### Locating a target mean nearest-neighbour distance for SiC2 (P-3m1) by varying the thickness of a film with (11-20) faces

We seek the thickness of a film with (11-20) faces at which SiC2 (P-3m1) attains a mean nearest-neighbour distance of 1.5964 Å, within 0.0020 Å, using PBEsol calculations in GPAW. Calculations are, however, available only at 4.4, 5.8, 7.3 and 8.7 Å, so the answer must be drawn from these settings alone.

A first calculation at 4.4 Å produces 1.5702 Å.

At the extreme setting tried first, the value came out too low. This leaves only the settings on one side of it, and of these 7.3 Å is the next to be tried, yielding 1.5960 Å. As this is within the tolerance of the target, the search is complete, having required two runs in all.